This search goes through 8 crystals of space group P3m1 for an elastic constant C11 of 228.3 GPa, within 7.0 GPa. MACE-MPA-0+D3(BJ) calculations in MACE 0.3.16 treat one candidate at a time.

Each candidate's volume per atom is already known from earlier calculations, as listed below.

| candidate | volume per atom (Å³) |
|---|---|
| Zn2SbI | 31.79 |
| Ga8Te3Se3S2 | 25.89 |
| AlGa2Sb3 | 28.77 |
| La2LuYO6 | 14.63 |
| GaBSbP | 19.25 |
| In4TeSeS2 | 29.83 |
| YScAlN3 | 11.25 |
| Zn3Hg3Te5Se | 30.86 |

Earlier results for crystals of space group P3m1 show that those with a larger volume per atom mostly have a lower elastic constant C11. This guides the choice of candidate.

The search starts with Zn3Hg3Te5Se, which gives 67.2 GPa. The last result is too low. A smaller volume per atom points to GaBSbP (19.25 Å³), which gives 152.4 GPa. That is too low, so the next candidate has a smaller volume per atom: La2LuYO6, at 14.63 Å³. It gives 186.7 GPa. Too low. Next comes YScAlN3, with a smaller volume per atom of 11.25 Å³. Result: 356.9 GPa. The search ends here without a match. Going by the results so far and the search rule, the wanted crystal should have a volume per atom between 11.25 Å³ and 14.63 Å³. None of the untried candidates falls in that range. The closest result was that of La2LuYO6, at 186.7 GPa.